We look for the pressure at which the mean nearest-neighbour distance of Nb2VN3 (P-3m1) equals 2.1217 Å, allowing a tolerance of 0.0008 Å. The answer comes from calculations with PET-MAD-S 1.6 in UPET 0.3.1. For this question, results exist at 0, 1.5, 3 and 6 GPa only.

The search starts at 0 GPa, and the value there is 2.1376 Å. The value so far is too high. Since pressure usually brings the atoms closer together, the next setting to try is 1.5 GPa, which gives 2.1336 Å. A linear estimate from the last two results puts the target near 6.0 GPa. We run the closest available setting, 6 GPa, and obtain 2.1221 Å. The value is within the tolerance, which completes the search after three runs.